## Dependence of the density of GaP (R-3m) on the biaxial strain in the (11-20) plane

This section determines the biaxial strain in the (11-20) plane that brings the density of GaP (R-3m) to 3.99 g/cm³, to within 0.01 g/cm³, using AM05 as implemented in SIESTA 5.4.2. Calculations are available only at the settings -1, 0, +1 and +2 %.

The search begins at 0 %, where the result is 4.05 g/cm³. The value so far is too high. Since stretching a crystal usually lowers its density, the next run used +1 %, which gave 3.98 g/cm³. This is close enough to the target of 3.99 g/cm³, and the search stops.